The aim of this series is to determine at which biaxial strain in the (001) plane the volume per atom of Co2NiPdGe4 (Pm) reaches 13.537 Å³, within 0.020 Å³. Calculations with PBEsol in the unnamed plane-wave code are used to answer this. Calculations can be carried out only at the following settings: -0.75, 0, +0.75 and +1.5 %.

The initial run was made at 0 % and produced 13.570 Å³. The value obtained so far is too high. Since stretching a crystal usually gives it more volume, the next run was made at −0.75 %, which gives 13.478 Å³. The available settings do not permit a result within the tolerance. The results for −0.75 % and 0 %, which are adjacent, bracket the target of 13.537 Å³ without either falling inside the tolerance. The setting 0 % comes nearest, with 13.570 Å³, and linear interpolation gives an estimate of about −0.27 % for the target.